**Searching crystals that contain zirconium for a target formation energy**

Which of 13 crystals that contain zirconium has a formation energy of -1.032 eV/atom, within 0.100 eV/atom? We answer this by calculating one candidate at a time with r2SCAN in the unnamed code.

The following table gives, for each candidate, the mean nearest-neighbour distance as found in earlier calculations.

```
candidate    structure  mean nearest-neighbour distance (Å)
ZrMo2CN2          P3m1                               2.1713
Zr2Hf2CN3         Cmmm                               2.2836
ZrHfC2            R-3m                               2.3321
ZrWN2            P-3m1                               2.2172
Zr3CoNi4Si4         Pm                               2.3910
Zr2GeO6          P-3m1                               2.0833
Zr3HfO8           C222                               2.0673
ZrTaAl2         P4/mmm                               2.8846
Ba2ZrTaO6        Fm-3m                               2.2159
Zr2Ti2SiGe        P4mm                               2.6317
BaSrZrNbO6       F-43m                               2.2090
ZrO2          fluorite                               2.2037
ZrTiCo2P2        P-4m2                               2.3913
```

Among crystals that contain zirconium, a larger mean nearest-neighbour distance mostly goes with a higher formation energy, as earlier results show. We use this to choose which candidate to calculate.

The first calculation, for Zr2Ti2SiGe, gives -0.476 eV/atom.

We are above the target and go to a smaller mean nearest-neighbour distance: the calculation for ZrTiCo2P2, with a mean nearest-neighbour distance of 2.3913 Å, yields -1.005 eV/atom.

The search is complete: this is the crystal we were after, found after two runs.